Minimum direct gap across crystals of space group Pbam: looking for a match

Target: a minimum direct gap of 1.5 eV, within 0.2 eV, among 14 crystals of space group Pbam. Calculations are PBEsol in VASP, one candidate per run.

I collected the formation energy of the candidates from earlier calculations:

```
candidate     formation energy (eV/atom)
In4PbI6                            -0.64
Al2Ga2Bi2S9                        -0.63
Na2CdCl4                           -1.53
Cs2HgS2                            -0.88
V2O5                               -2.31
Na2MgCl4                           -1.87
K4PbI6                             -1.39
Ta2O5                              -2.81
Al2Ga2Bi2Se9                       -0.45
Tl4PbI6                            -0.77
Cs2HgSe2                           -0.87
Mg2SiO4                            -2.81
Ta2Se5                             -0.35
Cd2SiO4                            -1.76
```

I go by a trend among crystals of space group Pbam: a higher formation energy usually comes with a smaller minimum direct gap.

For Al2Ga2Bi2Se9, the first candidate, the result is 0.5 eV. Too low. I moved to Cs2HgSe2, whose formation energy is lower (-0.87 eV/atom), and got 1.9 eV. Linear estimate: formation energy about -0.75 eV/atom. Nearest remaining: Tl4PbI6, -0.77 eV/atom. Result: 2.1 eV. With Tl4PbI6 the result got further from the target, so the formation energy alone does not decide it. To bring the value down I chose Al2Ga2Bi2S9, whose formation energy of -0.63 eV/atom is higher. Its result is 1.2 eV. To bring the value up I chose In4PbI6, whose formation energy of -0.64 eV/atom is lower. Its result is 1.6 eV. Close enough to 1.5 eV. This is the one.